## Matching a target ionisation energy within single layers

Among 10 single layers, one with an ionisation energy of 6.35 eV is sought. The tolerance is 0.07 eV. Calculations use RPBE in Quantum ESPRESSO 7.5 and cover one candidate per run. The calculations used structures relaxed earlier with PBEsol. Earlier calculations give the band gap for every candidate. The table lists them.

| candidate | band gap (eV) |
|---|---|
| InS | 2.1 |
| Bi2Se3 | 1.0 |
| Zr2Hf4Se7S5 | 0.7 |
| Sb2Se3 | 0.6 |
| GaS | 2.6 |
| PbSb2Te4 | 0.8 |
| GeSb2Te4 | 0.8 |
| In2Se3 | 0.5 |
| GaInS2 | 2.2 |
| SnSb2Te4 | 0.6 |

The choice of candidates relies on earlier results for single layers. There, the ionisation energy mostly rises with the band gap. Those with a larger band gap mostly have a higher ionisation energy. The search starts with In2Se3. The calculated ionisation energy is 6.08 eV. Since the value is too low, PbSb2Te4 follows. Its band gap of 0.8 eV is larger. The calculation gives 4.91 eV. The rule of thumb fails for PbSb2Te4. Its result lies further from the target. Other factors besides the band gap matter. Since the value is too low, GaInS2 follows. Its band gap of 2.2 eV is larger. The calculation gives 6.31 eV. This is the crystal looked for. The search concludes.